To identify a crystal with a defect formation energy of 3.556 eV (tolerance 0.100 eV) among 11 nitrogen vacancies in crystals that contain nitrogen, candidates were calculated sequentially with PBEsol in Quantum ESPRESSO.

Values of maximum shift of a host atom for each candidate, from earlier calculations, are listed below.

| candidate | crystal structure | defect | max. shift of a host atom (Å) |
|---|---|---|---|
| YAl2N3 | Cmc2_1 | N vacancy (5-fold site), cell of 35 atoms | 0.18 |
| Li3N | P6/mmm | N vacancy, cell of 31 atoms | 1.05 |
| GaAlN2 | P-4m2 | N vacancy, cell of 31 atoms | 0.10 |
| ZnGeN2 | R-3m | N vacancy, cell of 27 atoms | 0.22 |
| Nb6CN2 | P-3m1 | N vacancy, cell of 35 atoms | 0.03 |
| YSc2N3 | P4/mmm | N vacancy (next to 4 Sc and 2 Y), cell of 47 atoms | 0.10 |
| Zr3Si3N8 | R3 | N vacancy (next to 3 Si), cell of 27 atoms | 0.18 |
| Sc3Al2N5 | C2/m | N vacancy (next to 3 Al and 3 Sc), cell of 29 atoms | 0.09 |
| AlGaInN3 | Imm2 | N vacancy (next to 2 Ga and 2 In), cell of 29 atoms | 0.22 |
| Ti3InN4 | Pm-3m | N vacancy (next to 6 Ti), cell of 31 atoms | 0.19 |
| Ti2CN | Amm2 | N vacancy (site 2 of 3), cell of 23 atoms | 0.09 |

For nitrogen vacancies in crystals that contain nitrogen, earlier results indicate that a larger maximum shift of a host atom mostly goes with a lower defect formation energy. The next candidate is chosen on this basis. The first candidate is the N vacancy in AlGaInN3. Its defect formation energy comes out as 2.378 eV. Since the value is below the target, the N vacancy in Nb6CN2 is chosen next for its smaller maximum shift of a host atom of 0.03 Å. It yields 3.682 eV. The result exceeds the target. The next candidate has a larger maximum shift of a host atom: the N vacancy in Sc3Al2N5 (0.09 Å), which gives 3.575 eV. The crystal therefore matches the target, and no further candidates are needed.